### Screening crystals of space group R3m that contain oxygen by minimum direct gap: a guide for beginners

Here we search among 13 crystals of space group R3m that contain oxygen for a crystal with a minimum direct gap of 3.784 eV, give or take 0.100 eV. Each candidate is calculated separately with PBE in VASP 6.6.1.

Earlier calculations have already provided the formation energy for every candidate, as shown in the table below.

| candidate | formation energy (eV/atom) |
|---|---|
| Ca2TiSnO6 | -2.60 |
| BaSrSO | -2.26 |
| Ca2Zn2CdO5 | -1.83 |
| Zn3AlGaO6 | -1.86 |
| ScAlMgO4 | -3.11 |
| Mg2Zn5CdO8 | -1.66 |
| BaSrTi2O6 | -3.12 |
| HfSnPb2O6 | -2.00 |
| Ca2MgZn2O5 | -2.14 |
| AlAsO3 | -2.03 |
| Zr2SiGeO8 | -2.74 |
| ScZn3GaO6 | -1.90 |
| Ca2ZrHfO6 | -3.25 |

We can let earlier results guide the search. Among crystals of space group R3m that contain oxygen, those with a higher formation energy have mostly shown a smaller minimum direct gap.

A first calculation for BaSrTi2O6 gives 2.354 eV.

That falls short of the target, so we move to a lower formation energy and calculate Ca2ZrHfO6 (-3.25 eV/atom). The result is 3.734 eV.

With this result we have found the crystal we were after, and no further calculations are needed. In total, the search for 3.784 eV took two runs.